### A prescribed volume per atom for Na4TlBrCl4 (R-3m) and the share of Cl replaced by F required to reach it

The share of Cl replaced by F at which the volume per atom of Na4TlBrCl4 (R-3m) attains 17.44 Å³, to within 0.40 Å³, is to be determined. For this purpose, calculations are carried out with PBEsol using VASP 6.6.1. The settings open to calculation are restricted to 0, 12.5, 62.5, 87.5 and 100 %.

A value of 16.46 Å³ results from the first run, at 100 %. A value that is too low was obtained in the first run, which used the end point of the range of settings. The remaining settings all lie on one side of it, and 62.5 % is taken next. It gives 20.03 Å³.

A linear estimate from the last two runs places the target at about 90 %. The run is therefore made at 87.5 %, the nearest available setting, and yields 17.67 Å³. Since this falls within the tolerance, the search is complete, three runs having been made.